**Finding the biaxial strain in the (001) plane at which TiBr4 (C2/c) has the required minimum direct gap**

At which biaxial strain in the (001) plane does the minimum direct gap of TiBr4 (C2/c) reach 1.64 eV, within 0.01 eV? This is answered with LDA calculations in GPAW 26.7.0. All calculations start from structures relaxed with r2SCAN+D3(BJ). Calculations can be carried out only at the following settings: -2.4, -1.2, 0, +1.2 and +2.4 %.

Starting at 0 %, the result is 1.72 eV. A second run at +1.2 % is needed, as the value is too high and one point does not show the direction. It gives 1.76 eV. Next, a linear estimate through the last two runs gives about -2.4 %, so the run is made at -2.4 %, the nearest available. It gives 1.62 eV. The results at -2.4 % and 0 % lie on either side of the target. A run at -1.2 %, between them, gives 1.67 eV. The search ends without a match. Settings -2.4 % and -1.2 % are neighbours, and their results bracket the target of 1.64 eV, yet both fall outside the tolerance. Of the two, -2.4 % comes closest at 1.62 eV. Linear interpolation places the target at about -1.9 %.